**Finding the strain along [001] under uniaxial stress that gives Ti3CoPd2Ge3 (Amm2) the wanted mean nearest-neighbour distance**

Using PBE in the unnamed code, we look for the strain along [001] under uniaxial stress at which the mean nearest-neighbour distance of Ti3CoPd2Ge3 (Amm2) equals 2.4860 Å to within 0.0009 Å. Keep in mind that calculations are available only at -2, -1, 0, +1 and +2 %, so the answer has to be one of these settings.

A first run at 0 % gives 2.4952 Å. So far the result is too high. Recall that stretching a crystal usually moves its atoms apart. Following that, we try -2 % next and obtain 2.4854 Å. This meets the target of 2.4860 Å within the tolerance, so no further runs are needed.